The search looks for the pressure that brings the volume per atom of NaI (rock salt) to 30.93 Å³ within 0.30 Å³, using r2SCAN calculations in GPAW. The available settings are 0, 1, 2, 3 and 4 GPa. Runs at other settings are not possible.

Run 1 at 4 GPa: 28.81 Å³. So far the value is too low. Given that pressure lowers the volume per atom, 3 GPa is run next and produces 29.71 Å³. The last two runs give a linear estimate of about 1.6 GPa, so the next run is at 2 GPa, the nearest available setting. It gives 30.78 Å³. That is close enough to 30.93 Å³, and no further runs are made.

The table below lists all runs described above, in the order in which they were made.

```
pressure (GPa),volume per atom (Å³)
4,28.81
3,29.71
2,30.78
```